The workflow calculates the band gap of 12 crystals that contain fluorine, one at a time. It stops when a result lies within 0.30 eV of 6.16 eV. The calculations use revTPSS in VASP 6.6.1. The calculations start from structures that had already been relaxed with PBE.

The table below gives the known mean atomic mass of each candidate.

```
candidate          mean atomic mass (u)
LuVN2F2 (P-4m2)                      49
LuNbN2F2 (P-4m2)                     56
LuSbN2F2 (P-4m2)                     60
NaBiI2F2 (P4mm)                      87
NaYF4 (R-3m)                         31
VBiN2F2 (Cmmm)                       54
Sn3PO4F3 (R3)                        46
Ba2Zr2N3F3 (P4mm)                    56
NaBiCl2F2 (P4mm)                     57
KScF4 (I-4m2)                        27
Li2BiAsF12 (P-1)                     33
AlGaF6 (R-3)                         26
```

In earlier results for crystals that contain fluorine, the mean atomic mass and the band gap mostly move in opposite directions. Candidates with a higher mean atomic mass are therefore expected to have a smaller band gap. This guides the choice.

1. VBiN2F2 is calculated first. It gives 0.00 eV.
2. This result is too low. The next candidate therefore has a lower mean atomic mass. It is AlGaF6, with a mean atomic mass of 26 u. Its result is 6.03 eV.

The calculation for AlGaF6 yields 6.03 eV, which satisfies the target. No further candidates are needed. The search used two runs.